For AgW (CsCl type), find the pressure at which the lattice parameter a comes to 3.1713 Å within 0.0030 Å. Each run is a calculation with r2SCAN in VASP. Results can be obtained for 0, 2, 4 and 8 GPa, and for no other settings.

A first calculation at 4 GPa yields 3.1789 Å.

Here the value is too high. It is known that pressure usually shortens the lattice parameters, so 8 GPa is chosen next. The run gives 3.1618 Å. As the target of 3.1713 Å sits between the results of the neighbouring settings 4 GPa and 8 GPa and neither is within the tolerance, no setting fits. 4 GPa is the closer of the two, at 3.1789 Å. Drawing a straight line between the two results, the target would be met at about 5.8 GPa.